Using UPET with PET-OMat-S, we change the biaxial strain in the (0001) plane for Mn2NiAuSb2 (R3m) until its in-plane stress lies within 0.100 GPa of -0.707 GPa. Only -1, -0.5, +0.5 and +1 % are available as settings for the runs.

We start at +1 % and obtain 1.319 GPa. So far the result is too high, and more stretching needs more tensile stress. The search therefore moves to +0.5 % and obtains 0.655 GPa. The linear estimate from the last two runs is about -0.53 %, so the next run is at -0.5 %, the closest available setting: -0.675 GPa. At -0.5 % the result, -0.675 GPa, is close enough to -0.707 GPa. The search took three runs.